Screening crystals that contain indium for one particular bulk modulus

The task is to find, among 14 crystals that contain indium, one with a bulk modulus of 184 GPa, give or take 6 GPa. Each candidate is calculated in turn with r2SCAN in the unnamed code.

Earlier calculations already give the formation energy of each candidate. The table below lists them.

| candidate | formation energy (eV/atom) |
|---|---|
| In4Cu4Te3SeS4 (P1) | −0.480 |
| InAgS2 (R-3m) | −0.551 |
| AlIn3Sb3As (R3m) | −0.274 |
| In4SbAsP2 (Amm2) | −0.308 |
| YSc2InN4 (I4/mmm) | −1.491 |
| In3Ag3Te5Se (Cm) | −0.289 |
| ScInO3 (R3c) | −2.813 |
| InCuAg (half-Heusler) | 0.094 |
| InN (rock salt) | 0.068 |
| Al3InO6 (R3) | −2.883 |
| InSn (NiAs type) | 0.111 |
| InAuPdSn (P3m1) | −0.370 |
| Al2In2As3P (Pm) | −0.502 |
| In2CdO4 (spinel) | −1.698 |

Past calculations on crystals that contain indium point to a trend. A higher formation energy mostly comes with a lower bulk modulus. This guides the choice of candidates.

The first calculation is for AlIn3Sb3As. It yields 50 GPa. That is too low, so the next candidate should have a lower formation energy. The choice is ScInO3, whose formation energy is −2.813 eV/atom. It gives 182 GPa. That result is close enough to the target of 184 GPa. The search ends with this crystal.